For InCuAsCl (I2_12_12_1) I look for the biaxial strain in the (001) plane that brings the volume per atom to 24.237 Å³, give or take 0.020 Å³, using PBEsol in GPAW 26.7.0. The settings available to me are 0, +1.2, +2.4 and +3.6 %, and no others.

First run at 0 %: 24.096 Å³. The last result is too low, and stretching a crystal usually gives it more volume. I therefore chose +2.4 % as the next setting. Result: 24.332 Å³. Drawing a straight line through the last two results, I expect the target near +1.4 %. I run the closest setting, +1.2 %, and get 24.224 Å³. Close enough to 24.237 Å³. I stop the search after three runs.